To find a shear modulus of 27.1 GPa, within 4.0 GPa, among 13 crystals of two elements, I ran PBE calculations in the unnamed plane-wave code for one candidate after another. Earlier calculations provide the volume per atom for every candidate, as shown in the following table.

| candidate | structure | volume per atom (Å³) |
|---|---|---|
| GeO2 | C2/m | 11.302 |
| RuTe2 | Pa-3 | 22.514 |
| WO3 | ReO3 type | 14.003 |
| ZnTe | P6_222 | 26.622 |
| SnO2 | I4_1/amd | 14.182 |
| ZrO2 | P4_2/nmc | 11.545 |
| AlW2 | P4_2/mnm | 15.406 |
| SiGe11 | P3m1 | 23.521 |
| HfSe2 | I-42d | 35.706 |
| MgS | rock salt | 17.880 |
| CdTe | wurtzite | 36.269 |
| HfO2 | P2_1/c | 11.828 |
| Cu3Pd | Cu3Au type | 12.870 |

Earlier results for crystals of two elements show that those with a larger volume per atom mostly have a lower shear modulus, and this is used to guide the choice of candidates.

Starting with RuTe2, the result is 76.8 GPa. Since the result is above the target, I chose a crystal with a larger volume per atom, namely HfSe2 (35.706 Å³), which gave 5.4 GPa. The value is too low. Moving to a smaller volume per atom, the next candidate was ZnTe, with 26.622 Å³, and it gave 25.5 GPa. The result agrees with 27.1 GPa, which identifies this crystal as the one sought.